One candidate at a time, the Young's modulus of 10 crystals of space group I2_12_12_1 is calculated with PET-OMAD-S in UPET until one comes to 96.94 GPa, within 2.00 GPa. From earlier calculations, the volume per atom values are as follows.

```
candidate  volume per atom (Å³)
GeSeS                    24.868
GaCuTeS                  22.302
ZrTaV4                   15.252
ZnPbAsP                  24.822
CdSiAsP                  22.246
ZnSiSbAs                 24.140
MgGeSbAs                 27.676
ZnSnSeC                  19.139
MgSiAsP                  21.956
AlGaAsP                  21.498
```

In earlier results for crystals of space group I2_12_12_1, the Young's modulus is mostly lower when the volume per atom is larger. This is used to choose the next candidate.

Starting with ZnSiSbAs gives a Young's modulus of 87.70 GPa. Since the value is below the target, a candidate with a smaller volume per atom follows: GaCuTeS, at 22.302 Å³. Result: 72.36 GPa. With GaCuTeS, the result went the wrong way, so the volume per atom is not all that counts. The search goes on from here. To bring the value up, ZnSnSeC is taken next, with a smaller volume per atom of 19.139 Å³. It gives 98.01 GPa. This crystal meets the criterion, so no further candidates are checked.